## SrO (rock salt): finding the right biaxial strain in the (001) plane for a target in-plane stress

Take SrO (rock salt). Which biaxial strain in the (001) plane gives it an in-plane stress of -1.6 GPa, to within 0.3 GPa? We'll find out by running PBEsol in SIESTA. Runs are possible at -1.6, -0.8, +0.8 and +1.6 %. That's the full list.

We start at +0.8 %. That gives 1.7 GPa. The last value was too high. We know more stretching needs more tensile stress. That tells us the side to search. -1.6 % is next, and it gives -3.8 GPa.

Put a straight line through those two points. The target sits at roughly -0.64 %. We run -0.8 %, the nearest setting, and get -1.8 GPa. That is close enough to -1.6 GPa. The search is done after three runs.